**Finding the biaxial strain in the (001) plane that gives CaF2 (fluorite) a desired volume per atom**

Using CP2K with PBE, we looked for the biaxial strain in the (001) plane at which CaF2 (fluorite) attains a volume per atom of 13.945 Å³, accepting results within 0.020 Å³. Runs are available at -1.5, -1, -0.5 and 0 % and at no other settings.

A first run at 0 % returns 14.141 Å³.

The value so far is too high. Since stretching a crystal usually gives it more volume, the next run moved to -1 %, which gave 13.933 Å³. The result falls within the tolerance, so this setting is the one we keep.